We determine the pressure at which the minimum direct gap of Li5BrCl4 (I4/mmm) reaches 6.043 eV within 0.003 eV, using PBEsol calculations in the unnamed plane-wave code. Runs are available at 0, 4, 8, 12 and 16 GPa and at no intermediate values.

A first calculation at 12 GPa returns 6.053 eV. This is too high, and one run does not indicate the direction, so a second run at 4 GPa follows. It gives 6.028 eV. Linear estimation from the last two points suggests about 8.8 GPa, so 8 GPa is run next, yielding 6.045 eV. This lies within the tolerance of the target, so the search ends after three runs.

All runs described above are listed below in the order in which they were performed.

```
pressure (GPa)	minimum direct gap (eV)
12	6.053
4	6.028
8	6.045
```